## Search over share of Se replaced by Te for a prescribed mean nearest-neighbour distance of LiAlSe2 (I-42d)

Using the unnamed code with r2SCAN, we determined which share of Se replaced by Te brings the mean nearest-neighbour distance of LiAlSe2 (I-42d) to 2.4697 Å, allowing a deviation of 0.0100 Å. Runs are available at 0, 25, 75 and 100 % and at no other settings.

A calculation at 0 % gives a value of 2.4356 Å.

An undershoot at the very first run, which used the outermost setting, leaves a single direction open. Moving one step in that direction, to 25 %, gives 2.4659 Å.

As this falls within the tolerance, the search stops, having taken two runs in total.